Which of 10 crystals that contain arsenic has a density of 3.9 g/cm³, within 0.1 g/cm³? I calculate the density with SevenNet-0 in SevenNet, one candidate at a time.

For every candidate, the mean atomic mass is known in advance and given below.

```
candidate              mean atomic mass (u)
CaIn2AsP (P6_3mc)                     75.12
BaMn2As2 (I4/mmm)                     79.41
Ca2Cd2SbAsI2 (Fmm2)                   94.43
Zr3As4 (I-43d)                        81.91
In6AsP5 (C222)                        76.56
Al3Ga5Sb3As2N3 (P3m1)                 61.67
ZrHfAsC (P4/mmm)                      89.16
Al5Sb2As3 (Imm2)                      60.32
Ga2In2As3P (R3m)                      78.10
Al3As2P (Imm2)                        43.63
```

Among crystals that contain arsenic, a higher mean atomic mass has mostly gone with a higher density in earlier results, and this guides my choice.

My first run is for In6AsP5, and the result is 4.7 g/cm³.

Too high, so I move to a lower mean atomic mass and pick CaIn2AsP (75.12 u). The result is 4.7 g/cm³.

The result is above the target. Next is Al5Sb2As3, with a lower mean atomic mass of 60.32 u, which gives 3.9 g/cm³.

This is the crystal I was looking for, so the search ends here.